Calculations with PBEsol in VASP were used to find at which biaxial strain in the (10-10) plane the density of CdZnS2 (P3m1) came to 4.45 g/cm³, within 0.01 g/cm³. The runs were restricted to the following settings: 0, +1, +2 and +3 %.

Starting at 0 %, the calculation returned 4.58 g/cm³.
+2 % was tried next and gave 4.49 g/cm³. It had been chosen because the value was too high and because stretching a crystal usually lowers its density.
The straight line through the two most recent results crossed the target near +2.9 %. At +3 %, the nearest available setting, the result was 4.45 g/cm³.
The target of 4.45 g/cm³ was thereby met within the tolerance, and the search ended after three runs.